Calculations with PBE in VASP are used to find the strain along a shortest lattice vector under uniaxial stress at which the film height of Bi2S3 (single layer) comes to 6.60 Å, within 0.01 Å. Calculations can be run only at the settings 0, +1.5, +3 and +6 %, so the answer has to be taken from among these values.

At +3 %, the first run yields 6.56 Å. This is too low. With only one run, the direction is not yet known, so a second run is made at 0 %. It gives 6.63 Å. The last two results, joined by a straight line, reach the target at about +1.3 %. A run at +1.5 %, the nearest setting, gives 6.60 Å. This is within the tolerance of the target, so the search ends after three runs.